The volume per atom of AgPN2 (I-42d) is to be brought to 10.53 Å³, within 0.04 Å³, by adjusting the pressure. All runs use r2SCAN in the unnamed code. Results can be obtained at 0, 4, 8, 12 and 16 GPa. Intermediate or additional settings are not available.

Starting at 0 GPa, the value obtained is 11.03 Å³. At this stage the result is too high. It is known that pressure lowers the volume per atom. The search therefore moves to 8 GPa, where the value is 10.63 Å³. The change was in the right direction but insufficient. Continuing to 12 GPa yields 10.45 Å³. No available setting meets the tolerance. The target of 10.53 Å³ lies between the results for 8 GPa and 12 GPa, which are neighbouring settings, yet neither result is close enough. The nearest is 12 GPa, with 10.45 Å³. Linear interpolation between the two results reaches the target at about 10.2 GPa.